# Finding the thickness of a film with (10-10) faces that gives NbN (NiAs type) the wanted density of states near the Fermi level

Which thickness of a film with (10-10) faces gives NbN (NiAs type) a density of states near the Fermi level of 0.73 states/eV per atom, within 0.02 states/eV per atom? Calculations with r2SCAN in VASP will tell us. Our options for the calculation are 5.1, 7.7, 10.2 and 12.8 Å. Any answer has to be one of these.

First we try 10.2 Å, which gives 0.39 states/eV per atom. The result is too low. To find out which way to go, we need a second point, taken at 7.7 Å, and it comes out at 0.43 states/eV per atom. Right direction, but not far enough yet. Next is 5.1 Å, further along, with 0.72 states/eV per atom. Here the result is inside the tolerance, and the search is done after three runs.